The aim is the pressure at which MgSnPbBr6 (P312) has a refractive index of 2.459, to within 0.009. Calculations use PBEsol in the unnamed code. The available settings are 0, 2, 4, 6 and 8 GPa. No other setting can be run.

Starting at 0 GPa, the result is 2.292. The opening run, at the extreme setting, gave a value below the target. That leaves settings on a single side, and 2 GPa came next, with a result of 2.344. A straight line through the last two runs reaches the target at about 6.4 GPa. The nearest available setting, 6 GPa, gives 2.438. The step helped but fell short. Further on, at 8 GPa, the result is 2.483. No setting reaches the target. The neighbouring settings 6 GPa and 8 GPa bracket 2.459, but neither result is within the tolerance. The closer one is 6 GPa, at 2.438, and a straight line between the two results would reach the target at about 6.9 GPa.